Calculations with MACE-MPA-0 in MACE are used to search 12 crystals that contain calcium for one with a formation energy of -2.358 eV/atom, within 0.100 eV/atom. Only one candidate is calculated at a time. Earlier calculations give the mean nearest-neighbour distance of the candidates, which is tabulated below.

```
candidate     structure  mean nearest-neighbour distance (Å)
Ca3PbO4            C2/m                                2.406
Ba2CaSn3O9       P4/mmm                                2.231
Ca4CdO5            Immm                                2.397
Ca6GaN5        P6_3/mcm                                2.235
BaCaSn2O6          Amm2                                2.167
CaLaAgTeO6        F-43m                                2.163
CsCa2Nb3O10      P4/mmm                                2.099
CaTiO3             Pnma                                2.051
CaMg               Cmmm                                3.295
CaLaScO4           I4mm                                2.115
Ca2InPO2         I4/mmm                                2.357
Ba2SrCaNb2O9      P-3m1                                2.181
```

Earlier results for crystals that contain calcium show a tendency for a larger mean nearest-neighbour distance to go with a higher formation energy, and this tendency guides the search. The first candidate chosen is Ba2SrCaNb2O9. Its formation energy is calculated as -2.925 eV/atom. A value below the target calls for a crystal with a larger mean nearest-neighbour distance. The choice falls on Ca2InPO2 (2.357 Å), which yields -1.749 eV/atom. A straight line through the last two results puts the target at a mean nearest-neighbour distance of about 2.266 Å. Of the remaining candidates, Ca6GaN5 comes nearest (2.235 Å), and it gives -0.847 eV/atom. Against expectation, Ca6GaN5 has taken the search further from the target. Thus the mean nearest-neighbour distance alone does not decide the outcome, and further candidates must be tried. Since the result exceeds the target, the next candidate should have a smaller mean nearest-neighbour distance. Ba2CaSn3O9 is chosen (2.231 Å), and -2.297 eV/atom is obtained. The crystal sought has thus been found, after four runs.